Which of 10 crystals that contain tin has a mean nearest-neighbour distance of 2.099 Å, within 0.020 Å? I calculated the mean nearest-neighbour distance with PW91 in SIESTA 5.4.2, one candidate at a time. The table below gives the known mean atomic mass of every candidate.

```json
[
  {"candidate": "NbSnS4 (Cmmm)", "mean atomic mass (u)": 56.6},
  {"candidate": "Si2SnC3 (P3m1)", "mean atomic mass (u)": 35.2},
  {"candidate": "Li2SnF6 (P-31m)", "mean atomic mass (u)": 27.4},
  {"candidate": "Zr2SnC (P6_3/mmc)", "mean atomic mass (u)": 78.3},
  {"candidate": "Ni3Cu3Sn2 (R-3m)", "mean atomic mass (u)": 75.5},
  {"candidate": "BaAl2SnO6 (P4/mmm)", "mean atomic mass (u)": 40.6},
  {"candidate": "SnO2 (rutile)", "mean atomic mass (u)": 50.2},
  {"candidate": "Sr2HfSnO6 (I4/m)", "mean atomic mass (u)": 56.8},
  {"candidate": "KScSn2O6 (Pmm2)", "mean atomic mass (u)": 41.7},
  {"candidate": "Si2Sn2C (R3m)", "mean atomic mass (u)": 61.1}
]
```

For crystals that contain tin, earlier results indicate that a higher mean atomic mass mostly goes with a larger mean nearest-neighbour distance, and I chose the candidates with this in mind.

For the first candidate, Si2SnC3, the mean nearest-neighbour distance is 1.938 Å.

That is too low, so I turned next to a crystal with a higher mean atomic mass: KScSn2O6, whose mean atomic mass is 41.7 u. It gives 2.109 Å.

I therefore take this crystal as the answer to the search, after two runs in total.